The task is to find, among 9 crystals that contain germanium, one with an effective hole mass within 0.04 mₑ of 1.23 mₑ. Each candidate requires a separate HSE06 calculation in VASP 6.6.1.

Known band gap of the candidates (earlier calculations):

| candidate | band gap (eV) |
|---|---|
| Zn2Ge2SbP3 (C2) | 1.45 |
| GeSe2 (P3_121) | 2.16 |
| GeTe (R3m) | 0.75 |
| GeS2 (I-42d) | 3.82 |
| MgGeSbAs (P-4) | 1.16 |
| GeS2 (P3_121) | 3.14 |
| Ca2GeO4 (I4/mmm) | 5.10 |
| ZnGeSb2 (I-42d) | 0.49 |
| GeSnS4 (P222_1) | 3.43 |

The choice is guided by earlier results for crystals that contain germanium, in which a larger band gap was mostly accompanied by a larger effective hole mass.

The first run, on Zn2Ge2SbP3, yields 0.22 mₑ.

Too low. Next: GeS2 (I-42d), with a larger band gap (3.82 eV). Result: 0.67 mₑ.

Since the value lies below the target, Ca2GeO4 is chosen for its larger band gap of 5.10 eV. It yields 1.24 mₑ.

With 1.24 mₑ, Ca2GeO4 meets the target of 1.23 mₑ after three runs.